Basal-plane product of resistivity and mean free path of La (P6_3/mmc) as a function of strain along [0001] under uniaxial stress

This search determines the strain along [0001] under uniaxial stress that brings the basal-plane product of resistivity and mean free path of La (P6_3/mmc) to 12.870 ×10⁻¹⁶ Ω m² (tolerance 0.090 ×10⁻¹⁶ Ω m²). Each run is an r2SCAN calculation in the unnamed plane-wave code. Runs are available only at 0, +1, +2 and +3 %.

A first calculation at +1 % yields 13.149 ×10⁻¹⁶ Ω m². The result is above the target. To learn the direction, a run at 0 % follows, which gives 12.860 ×10⁻¹⁶ Ω m². This is within the tolerance, and the search ends. The exact target of 12.870 ×10⁻¹⁶ Ω m² would lie near +0.03 %, judging by interpolation between runs.